Calculations with r2SCAN in VASP 6.6.1, one candidate at a time, look for a minimum direct gap of 2.563 eV within 0.080 eV among 14 crystals that contain germanium. Before these calculations, all structures were relaxed with PBE.

Mean atomic mass, already known, for each candidate:

```
candidate           mean atomic mass (u)
Ge2SnTeSe2 (P3m1)                   91.6
SiGe2 (I-4m2)                       57.8
GeSn4Te4S (R3m)                    109.0
GeSnSb4Se8 (Cm)                     93.6
SrMoGeO6 (P312)                     39.1
Lu2Ge2O5 (P-3m1)                    63.9
SiGeSn2O8 (Pmmm)                    38.8
TiGe2SnO6 (R3m)                     40.8
ZrTiGe2O6 (Pmm2)                    38.0
HfSiGe2O6 (P4/mmm)                  44.8
GeSnO4 (P2/c)                       42.6
Ge3PbSe3S (R3m)                     86.8
Si10GeSn (Cm)                       39.3
In2Ge2O7 (C2/m)                     44.3
```

Among crystals that contain germanium, those with a higher mean atomic mass have mostly had a smaller minimum direct gap in earlier results, which guides the search.

Starting with In2Ge2O7: minimum direct gap 2.390 eV.

Since the target is undershot, the next candidate is SiGeSn2O8, whose mean atomic mass is lower at 38.8 u, and it returns 1.746 eV.

Against the rule of thumb, the result for SiGeSn2O8 moved away from the target. Mean atomic mass alone does not decide it. Search continues. Since the result falls short, the next pick has a lower mean atomic mass: ZrTiGe2O6 at 38.0 u, yielding 2.515 eV.

Close enough to 2.563 eV, so this is the crystal sought.